The search described below seeks the share of In replaced by Al at which In2AsP (Cm) has a lattice parameter a of 21.94 Å, within 0.05 Å, with every run done with r2SCAN in GPAW 26.7.0. Runs are available at 0, 16.7, 66.7, 83.3 and 100 % and at no other settings, which means the setting in question can only be one of these.

Starting at 16.7 %, the calculation gives 21.79 Å. This is too low, and since one run alone does not show which way to go, a second run is made at 83.3 %, giving 20.76 Å.

A linear estimate from the last two results places the target near 7 %. The closest setting available is 0 %, where the value is 22.04 Å. The settings 0 % and 16.7 % sit next to each other and their results enclose 21.94 Å, but both fall outside the tolerance. Of the two, 0 % comes closest, at 22.04 Å. A straight line drawn between the results meets the target at roughly 7 %.

The table below lists every run described above, in the order in which it was carried out.

```
share replaced (%),a (Å)
16.7,21.79
83.3,20.76
0,22.04
```